The target is an effective hole mass of 0.33 mₑ, with a tolerance of 0.03 mₑ. There are 11 crystals of space group P4/mmm to choose from. We calculate them one at a time, with PBE in FLEUR. The crystal structures were relaxed before these calculations. This was done with another method, PBEsol.

Before we start, let us look at what is known. Earlier calculations provide the minimum direct gap of each candidate. The table lists them.

| candidate | minimum direct gap (eV) |
|---|---|
| CsSnBrCl2 | 0.3 |
| Y2ScAlO6 | 2.6 |
| LuYAl2O6 | 3.7 |
| CsTlGe2Cl6 | 0.6 |
| NaLiH2 | 4.0 |
| Tl2BrF | 1.3 |
| LaYSc2O6 | 2.6 |
| ScHF2 | 3.1 |
| Ca2ZrTiO6 | 2.0 |
| LuBi2ClO4 | 1.6 |
| BaSrH4 | 1.1 |

The minimum direct gap is a good guide here. For crystals of space group P4/mmm, earlier results show that a larger minimum direct gap mostly means a larger effective hole mass. We choose candidates with this in mind. First we calculate CsTlGe2Cl6. The result is 0.06 mₑ. The target is higher than this. We move to a crystal with a larger minimum direct gap. That is Tl2BrF, at 1.3 eV. The result is 0.31 mₑ. Here we have found the crystal we were looking for. No more candidates need checking.